Our question is which of 8 crystals with the chalcopyrite structure has a shortest interatomic distance of 2.27 Å, allowing a tolerance of 0.01 Å. We calculate the shortest interatomic distance with PBE in the unnamed plane-wave code, one candidate after another. We already know the mean atomic mass for all candidates, and it is listed below.

```
candidate  mean atomic mass (u)
ZnGeP2                     50.0
ZnSiP2                     38.9
ZnSnP2                     61.5
CdGeAs2                    83.7
GaCuSe2                    72.8
CdSiP2                     50.6
CuInS2                     60.6
AgInTe2                   119.5
```

Earlier work on crystals with the chalcopyrite structure shows a trend that helps here, since a higher mean atomic mass tends to come with a larger shortest interatomic distance. Following this trend, we can pick the next candidate more sensibly. Our first choice is CuInS2. Its shortest interatomic distance turns out to be 2.33 Å. This is too high, so we next try a crystal with a lower mean atomic mass: CdSiP2, whose mean atomic mass is 50.6 u. It gives 2.27 Å. So this is the crystal we were looking for, with a result close enough to 2.27 Å. The search took two runs.